The question was at which share of In replaced by Ga the density of InAs (zinc blende) would be 5.54 g/cm³, with a tolerance of 0.01 g/cm³. It was answered by runs with PET-MAD-S 1.6 in UPET. The available settings were limited to 0, 25, 50, 75 and 100 %, and no runs were made at other values.

The first run, at 100 %, gave 5.26 g/cm³. The first run, at an extreme setting, had fallen short of the target. With only one direction open, 75 % came next. Its result was 5.35 g/cm³. The straight line through the two most recent results crossed the target near 22 %. At 25 %, the nearest available setting, the result was 5.50 g/cm³. A straight line through the last two runs reached the target at about 12 %. The nearest available setting, 0 %, gave 5.54 g/cm³. This lay within the tolerance, and no further settings were tried.